There are 9 crystals that contain aluminium to choose from. We want one with a band gap of 4.93 eV, give or take 0.20 eV. Each candidate is calculated in turn with PW91 in FLEUR MaX-R8.1. A separate method, PBEsol, was used earlier to relax the crystal structures.

The mean atomic mass of every candidate is already known. The table lists it.

```
candidate   structure  mean atomic mass (u)
AlF3        ReO3 type                    21
AlIr        CsCl type                   110
AlGa2InSb4       P3m1                    96
AlCo        CsCl type                    43
LuAlGa2O6          R3                    44
AlP          wurtzite                    29
AlIn2Sb3        I-4m2                   104
AlBSb2           P3m1                    70
Al4NiCu3           R3                    45
```

For crystals that contain aluminium, earlier results point one way. When the mean atomic mass is higher, the band gap is mostly smaller. That helps decide which candidate to try.

The first candidate is AlGa2InSb4. Its band gap comes out at 0.00 eV. That falls short. Next is AlP, whose mean atomic mass is lower at 29 u. The calculation yields 1.95 eV. That is too low. So the next crystal should have a lower mean atomic mass. We pick AlF3, with 21 u. It gives 7.74 eV. So the search comes up empty. The wanted mean atomic mass should sit between 21 u and 29 u. That follows from the results so far and from the rule that guided the search. But none of the remaining candidates lies in that range. The closest was AlF3, with 7.74 eV.